# Pressure and the minimum direct gap of Al2CuAuSe4 (I-4)

For Al2CuAuSe4 (I-4), the question was at which pressure its minimum direct gap would equal 1.498 eV, within 0.010 eV. It was answered with LMBJ calculations run in VASP. The crystal structures had been relaxed with HSE06 before these calculations. Runs were possible only at 0, 1, 2 and 4 GPa.

At 4 GPa, the first result was 1.621 eV. Because the first run had already used an extreme setting and its value was too high, the search could only move in one direction. The next run used 1 GPa, which gave 1.440 eV. A straight line through the last two runs reached the target at about 2.0 GPa. The nearest available setting was 2 GPa, which gave 1.502 eV. The target of 1.498 eV was reached at 2 GPa, with 1.502 eV, after three runs.

The runs described above are collected in the table below, in the order in which they were performed.

```
pressure (GPa)	minimum direct gap (eV)
4	1.621
1	1.440
2	1.502
```